Among 13 crystals that contain nitrogen, which one has a band gap of 1.5 eV, within 0.1 eV? PW91 calculations in ABINIT 10.8.3 are run for one candidate at a time. Before these calculations, all structures had been relaxed with PBE. The mean atomic mass of each candidate is already known:

| candidate | structure | mean atomic mass (u) |
|---|---|---|
| ZrHfNbN3 | Imm2 | 67.4 |
| Hf3Si3N8 | R3 | 52.3 |
| Y3Sc4GaN8 | Pm | 39.3 |
| HfN | rock salt | 96.2 |
| Nb3CN2 | Amm2 | 53.1 |
| InN | rock salt | 64.4 |
| ScBN2 | Cm | 20.9 |
| AlIn3N4 | Cmmm | 53.4 |
| Hf2GeSn3N8 | Pm | 64.1 |
| GaAlN2 | Pm | 31.2 |
| GaAlN2 | P3m1 | 31.2 |
| Sr2NF | R-3m | 52.1 |
| GaN | zinc blende | 41.9 |

For crystals that contain nitrogen, earlier results indicate that the band gap is mostly smaller where the mean atomic mass is higher. The search uses this to decide which candidate to try.

First candidate: GaAlN2 (P3m1), with 2.7 eV. This is too high. The next candidate is Sr2NF, whose mean atomic mass is higher, at 52.1 u. It gives 1.5 eV. That matches 1.5 eV. Search done after two runs.